Ga2In2Se3S (P3m1): setting the mean nearest-neighbour distance by varying the biaxial strain in the (0001) plane

The question is at which biaxial strain in the (0001) plane the mean nearest-neighbour distance of Ga2In2Se3S (P3m1) reaches 2.5310 Å, within 0.0020 Å. This is answered by calculations with MACE-MPA-0+D3(BJ) in MACE 0.3.16. It should be kept in mind that calculations are possible at -2, -1, 0, +1 and +2 % and at no other settings.

The first run, at 0 %, gives 2.5351 Å.

The value so far is too high. Since stretching a crystal usually moves its atoms apart, the next run uses -1 %, which gives 2.5263 Å. Neither -1 % nor 0 % gives a result within tolerance, although the target of 2.5310 Å lies between them and no setting exists in between. The nearer of the two is 0 %, at 2.5351 Å. Interpolating linearly, the target would be reached at about -0.5 %.